The task is to find which of 9 crystals of space group Amm2 that contain oxygen has a density of 6.49 g/cm³, within 0.20 g/cm³. The density is calculated for one candidate at a time with PBEsol in the unnamed code.

We already have the mean atomic mass for all candidates, as listed here.

\begin{tabular}{lr}
\hline
candidate & mean atomic mass (u) \\
\hline
ScVPb2O6 & 60.6 \\
Al4SiSnO10 & 25.9 \\
BaSrRu2O6 & 52.3 \\
CaGeSnPb5O2 & 129.9 \\
ScNbPb2O6 & 64.8 \\
WGeO5 & 48.1 \\
ScTaPb2O6 & 73.6 \\
Ca2NbBiO6 & 47.8 \\
K2TaVO6 & 40.6 \\
\hline
\end{tabular}

Earlier results for crystals of space group Amm2 that contain oxygen show that those with a higher mean atomic mass mostly have a higher density. This guides which candidate to try next.

The search begins with Al4SiSnO10, whose density is 4.24 g/cm³. The target lies above this result, so the search continues with ScNbPb2O6, which has a higher mean atomic mass of 64.8 u. It yields 7.85 g/cm³. From a straight line through the last two points, the target should lie near a mean atomic mass of 50.1 u. Among the remaining candidates, WGeO5 (48.1 u) is closest, and it yields 6.45 g/cm³. Since this matches 6.49 g/cm³ within the tolerance, the search ends with this crystal.